## Worked example: finding the biaxial strain in the (0001) plane at which SrGaGeH (P3m1) reaches a chosen volume per atom

We want the biaxial strain in the (0001) plane that brings the volume per atom of SrGaGeH (P3m1) to 18.795 Å³, with a tolerance of 0.020 Å³. To find it, we run calculations with PBEsol in ABINIT at several settings. The available settings are limited to 0, +0.5, +1 and +1.5 %.

The first run, at +0.5 %, gives 18.674 Å³. The value so far is too low. Since stretching a crystal usually gives it more volume, the next setting should be +1.5 %. It gives 18.920 Å³.

A linear estimate from the last two runs puts the target at roughly +0.99 %. The nearest setting we can use is +1 %, which gives 18.793 Å³. This meets the target of 18.795 Å³ within the tolerance, which took three runs in all.